Among 11 crystals of space group Fmm2 that contain tin, we looked for a crystal whose band gap came to 0.619 eV, to within 0.020 eV, running HSE06 in VASP for one candidate at a time. We did not relax the structures in these runs. That had been done beforehand with r2SCAN.

What we knew going in was the mean atomic mass of each candidate, shown below.

| candidate | mean atomic mass (u) |
|---|---|
| Si3Sn | 50.74 |
| CdAg2SnSe2S2 | 83.62 |
| CdAg2SnTe2Se2 | 107.50 |
| Au2HgSnTe2S2 | 129.07 |
| Ag2HgSnTe2S2 | 106.80 |
| Ag2HgSnSe2S2 | 94.64 |
| In2CdSnAs2P2 | 84.07 |
| K2HgSnTe2S2 | 89.60 |
| Si9GeSn2 | 46.90 |
| Na2HgSnTe2S2 | 85.58 |
| Zn2SnPbSb2As2 | 106.25 |

We relied on a trend from earlier results for crystals of space group Fmm2 that contain tin: a higher mean atomic mass mostly came with a smaller band gap.

1. We started with In2CdSnAs2P2, which gave 0.789 eV.
2. Since the result was above the target, we moved to a higher mean atomic mass and took Ag2HgSnSe2S2 (94.64 u), which gave 0.629 eV.

So this was the crystal we had been looking for.